Finding the strain along [010] under uniaxial stress at which BaZrGe2 (Pmn2_1) reaches a target transverse strain

We want the strain along [010] under uniaxial stress at which BaZrGe2 (Pmn2_1) has a transverse strain of 0.614 %. A tolerance of 0.060 % is allowed. The runs use PBEsol in CP2K. The setting is limited to a fixed set. It can take -2, -1, +1 and +2 %, and nothing in between.

The search begins at −1 %, where the value is 0.313 %. The current result is too low. We know that a crystal that is stretched in one direction usually shrinks across it. So we move to −2 %. The result there is 0.648 %. The result lies within the tolerance, so the search is over. To hit 0.614 % exactly, the setting would be about −1.90 %. This is an interpolation between the runs.